# The transverse strain of WO3 (P6/mmm) as a function of the strain along [0001] under uniaxial stress

Our aim is a transverse strain of 0.115 % for WO3 (P6/mmm), within 0.010 %, by choosing the strain along [0001] under uniaxial stress. We find the right setting through PBEsol calculations done with VASP 6.6.1. We are restricted here to a fixed set of settings, namely -1.6, -0.8, +0.8 and +1.6 %.

We begin at +0.8 %, which gives −0.052 %. The result is too low. Physics helps with the next choice here: a crystal that is stretched in one direction usually shrinks across it. Following this, we move to −0.8 %, which gives 0.056 %. If we draw a straight line through the last two results, it meets the target near −1.67 %. We therefore run at −1.6 %, the closest available setting, and obtain 0.112 %. This is within the tolerance, so the search ends here.